# Which value of the share of Ti replaced by Hf brings TiH2 (I4/mmm) to the wanted density

My goal was a density of 8.5 g/cm³ for TiH2 (I4/mmm), within 0.3 g/cm³, by adjusting the share of Ti replaced by Hf. I did the calculations in SIESTA at the LDA level. Of all the settings, only 25, 50, 75 and 100 % are open to me for runs.

Starting at 25 %, I got a value of 6.3 g/cm³. The value from my first run was too low, and that run had used the last setting available in that direction. That left one side only, so I tried 50 % and got 8.4 g/cm³. This is close enough to 8.5 g/cm³, and the search ended with that run.